## On the effective electron mass of crystals that contain indium and the search for a target value

Among 11 crystals that contain indium, we seek one with an effective electron mass of 0.488 mₑ within 0.010 mₑ. The effective electron mass is calculated for one candidate at a time with mBJ in VASP. The geometries used here were obtained from an earlier relaxation with PBE.

Previously calculated values of the minimum direct gap are available for all candidates and are reported in the table that follows.

| candidate | minimum direct gap (eV) |
|---|---|
| ScIn3O6 (P-3m1) | 2.883 |
| In4As3P (I-42m) | 0.588 |
| ZnIn6SiN8 (P3m1) | 0.686 |
| YAl2InN4 (Pm) | 2.638 |
| ScInO3 (R3c) | 4.552 |
| ScInSe3 (P6_3/mmc) | 0.848 |
| ScInN2 (C2/m) | 2.972 |
| GaInBN3 (P3m1) | 1.559 |
| Al2InBN4 (Pm) | 2.877 |
| ScInO3 (Cm) | 4.065 |
| InAlN2 (R3m) | 1.340 |

For crystals that contain indium, prior data suggest that the minimum direct gap and the effective electron mass rise together: a larger minimum direct gap mostly coincides with a larger effective electron mass. This relation is used to guide the search.

The search starts with ScIn3O6, which gives 0.383 mₑ. The result being too low, the search proceeds to ScInO3 (Cm), whose minimum direct gap of 4.065 eV is larger. It returns 0.438 mₑ. This result is too low, so a crystal with a larger minimum direct gap is chosen next: ScInO3 (R3c), with a minimum direct gap of 4.552 eV. It gives 0.494 mₑ. This identifies the crystal sought, and no further candidates need to be examined.